Our target is a mean nearest-neighbour distance of 3.4567 Å for Pb (fcc), with a tolerance of 0.0040 Å. The setting we vary is the pressure, and each run uses r2SCAN+rVV10 in VASP. In this workflow the setting can take the values 0, 1, 2 and 4 GPa and nothing in between.

Our first setting is 0 GPa. The result is 3.5029 Å. The next run uses 2 GPa. It was chosen because the value so far is too high and because pressure usually brings the atoms closer together. The result is 3.4593 Å. This meets the target within the tolerance, and the search is complete after two runs.